For GaAs (zinc blende), we searched for the share of As replaced by P yielding a band gap of 1.70 eV within 0.06 eV, with each run calculated at the PBE+D3(BJ) level in GPAW. Runs can be carried out only at 0, 25, 50, 75 and 100 %, with no intermediate settings.

We began at 0 %, which yields 0.39 eV. With the first run placed at one end of the range of settings and its result too low, all remaining candidates lie on a single side. Among them, 50 % comes next, and it gives 1.00 eV. Moving in the same direction to 75 %, since the last step had not gone far enough, we find 1.29 eV. The value approaches the target but does not yet reach it. Going further, to 100 %, gives 1.66 eV. This agrees with the target of 1.70 eV within the tolerance, and the search therefore ends here.

The table below lists all of the runs described above, in the order in which they were carried out.

```
share replaced (%)	band gap (eV)
0	0.39
50	1.00
75	1.29
100	1.66
```